Our goal is to find, among 10 crystals of three elements, a crystal with a minimum direct gap of 3.61 eV, to within 0.10 eV. The minimum direct gap is calculated with LDA in CP2K, one candidate at a time.

We start from what earlier calculations tell us about the formation energy of each candidate:

```
candidate  structure  formation energy (eV/atom)
AlGa5Sb6          Pm                       -0.16
HgPbS2         P-4m2                       -0.25
Si3SnO8         P3m1                       -2.49
GaInS2         P-3m1                       -0.67
GaHO2         Pmn2_1                       -1.90
AlPS4           I222                       -0.68
AlInS3      P6_3/mmc                       -0.90
ZnSnO2            Cm                       -1.44
AlBi3O6           R3                       -1.64
Sc4GeTe7       P-3m1                       -1.05
```

To choose the next candidate, we lean on earlier results for crystals of three elements, which show that those with a higher formation energy mostly have a smaller minimum direct gap.

The first candidate is ZnSnO2, which gives 1.38 eV.

With the value below the target, Si3SnO8 is tried next for its lower formation energy of -2.49 eV/atom. The result is 3.59 eV.

We can stop here. Si3SnO8 comes out at 3.59 eV, which is on target, after two runs.